Finding a crystal with a chosen effective electron mass among crystals that contain silicon

The effective electron mass of 8 crystals that contain silicon is to be calculated with r2SCAN+D3(BJ) in GPAW 26.7.0, one candidate at a time, until one meets 0.395 mₑ within 0.010 mₑ. Earlier calculations provide the band gap for every candidate, as summarised below.

```
candidate     structure  band gap (eV)
K2SiF6            Fm-3m          8.769
GeSiC2            P-6m2          1.794
Si2H2O3             R-3          6.947
SiS2           P4_2/nmc          1.932
Cs2SiF6           Fm-3m          8.223
Mg2Si      antifluorite          0.430
SrGaSiH            P3m1          0.688
SiGeS4           I4_1/a          1.446
```

For crystals that contain silicon, earlier results indicate that the effective electron mass is mostly larger where the band gap is larger, and the search made use of this.

The first candidate is Mg2Si, whose effective electron mass comes out as 0.247 mₑ.

Since the result lies below the target, we turn to a crystal with a larger band gap, namely GeSiC2 (1.794 eV), which yields 0.453 mₑ.

A straight line through the last two results puts the target at a band gap of about 1.410 eV. Of the remaining candidates, SiGeS4 comes closest (1.446 eV), and it gives 0.393 mₑ.

The search ends with SiGeS4, whose result of 0.393 mₑ meets the target of 0.395 mₑ, after three runs.